The task is to identify, among 9 crystals that contain tellurium, one with a minimum direct gap of 0.259 eV within 0.040 eV. Calculations with PBE in SIESTA are carried out for one candidate at a time.

For each candidate, the formation energy has been determined in earlier calculations. These values are as follows.

```
candidate	formation energy (eV/atom)
Rb2YTe2F (Cmmm)	-1.6850
Pb3TeSeS (Imm2)	-0.5353
Sr2GeTe3 (P-3m1)	-1.2266
HgTe (P3_121)	-0.1809
ScTlTe2 (R-3m)	-0.9559
BiSb3Te4Se2 (Cm)	-0.2106
Ge3PbTe4 (Cmmm)	-0.1496
Cs4Cu6Te5 (P31m)	-0.3594
Zn5TeSe3S (Imm2)	-0.6327
```

Within crystals that contain tellurium, earlier results suggest that the minimum direct gap is mostly smaller where the formation energy is higher. The candidates are chosen with this in mind.

The first candidate is Cs4Cu6Te5, whose minimum direct gap comes out as 2.022 eV. Because the result is too high, a candidate with a higher formation energy followed, namely Ge3PbTe4 with -0.1496 eV/atom. The calculated value is 0.266 eV. This identifies the crystal sought, and no further candidates need to be examined.